### Tuning CeTe3 (single layer) to a wanted work function by varying the biaxial strain in its plane

The question is at which biaxial strain in its plane the work function of CeTe3 (single layer) reaches 4.910 eV, within 0.020 eV. I answered it with LDA calculations in VASP. The choice is limited to -2, -1, 0, +1 and +2 %, so any answer has to be one of those.

I started at 0 %, which gives 4.829 eV.

This falls short of the target. To find out which way to move, the next run is at -1 %, and it comes out at 4.741 eV.

Fitting a straight line to the last two runs suggests +0.9 %. The closest setting on offer is +1 %, and the result is 4.914 eV.

That meets the target within the tolerance, and the search ends here.